Here the task is to find the strain along [001] under uniaxial stress that brings the volume per atom of CdTe (zinc blende) to 35.24 Å³, with a tolerance of 0.01 Å³. The runs are done with PBE+D3(BJ) in SIESTA 5.4.2. I can only run the calculation at 0, +1.2, +2.4 and +3.6 %, so I will restrict the search to these settings.

At +3.6 % I obtain 35.36 Å³. Since the value is too high and stretching a crystal usually gives it more volume, I shift to +2.4 %. The result there is 35.33 Å³.

I have not gone far enough yet, although the direction is right. At +1.2 % I get 35.24 Å³. This is near enough to 35.24 Å³, and the search is finished.

For reference, here are all of these runs in the order I carried them out.

```
strain (%)  volume per atom (Å³)
3.6                        35.36
2.4                        35.33
1.2                        35.24
```